For TaNb3O8 (Pmmm), runs with r2SCAN in VASP were used to locate the share of Nb replaced by Ti that gives a formation energy of -3.20 eV/atom ± 0.03 eV/atom. Calculations are available only at the following settings: 0, 33.3, 66.7 and 100 %.

The search begins at 66.7 %, where the result is -3.12 eV/atom. The value is too high, and a single point does not indicate the direction of change. A second run at 33.3 % gives -2.96 eV/atom. The last step went the wrong way. A run on the other side, at 100 %, gives -3.25 eV/atom. Between the adjacent settings 66.7 % and 100 % the result passes -3.20 eV/atom, but neither setting gives a value within the tolerance. The best available is 100 %, which gives -3.25 eV/atom. Interpolating linearly between the two suggests that the target would be reached near 87 %.